For GaAlP2 (P3m1), the share of Ga replaced by In is sought at which the volume per atom comes to 21.9 Å³ (within 0.1 Å³). The runs use GFN1-xTB in tblite. Runs are possible only at the following settings: 0, 33.3, 66.7 and 100 %.

The first run, at 33.3 %, gives 22.4 Å³. The value is above the target, but one run cannot show the direction. At 0 % the result is 21.9 Å³. This lies within the tolerance of the target, so no further run is needed. Total: two runs.